Among 9 crystals of two elements, we look for one whose effective hole mass lies within 0.02 mₑ of 0.51 mₑ. The calculations use GPAW 26.7.0 at the r2SCAN level, one candidate at a time.

The minimum direct gap of each candidate is known from earlier calculations and is listed below.

| candidate | structure | minimum direct gap (eV) |
|---|---|---|
| MgTe | wurtzite | 3.179 |
| CuBr | rock salt | 1.767 |
| PbTe | P6_3/mmc | 1.350 |
| SrS | rock salt | 3.423 |
| KS | P-62m | 2.132 |
| AgBr | Cmcm | 2.088 |
| ZnO | zinc blende | 1.138 |
| RbI | CsCl type | 4.390 |
| KI | CsCl type | 4.419 |

In earlier results for crystals of two elements, crystals whose minimum direct gap is larger mostly have an effective hole mass that is larger as well. This trend steers the search.

The first candidate is RbI, with a calculated effective hole mass of 0.93 mₑ. As the value exceeds the target, a crystal with a smaller minimum direct gap is chosen next. This is MgTe, at 3.179 eV, and the result is 0.51 mₑ. As this falls within the tolerance, the search ends with this crystal after two runs.